How the biaxial strain in the (001) plane must be set to reach the wanted density in V3In3N8 (Pm)

We seek the biaxial strain in the (001) plane at which V3In3N8 (Pm) has a density of 4.95 g/cm³ (tolerance 0.01 g/cm³). The density is calculated with PET-OMAD-S, using UPET. Restrict the search to 0, +1.2, +2.4 and +3.6 %, since these are the only settings at which runs can be carried out.

We start at 0 % and obtain 4.99 g/cm³. The value so far is too high. Since stretching a crystal usually lowers its density, the next setting to try is +2.4 %, which gives 4.92 g/cm³. A straight line through the last two runs reaches the target at about +1.4 %. The nearest available setting is +1.2 %, which gives 4.95 g/cm³. That lies within the tolerance, and the search is complete after three runs.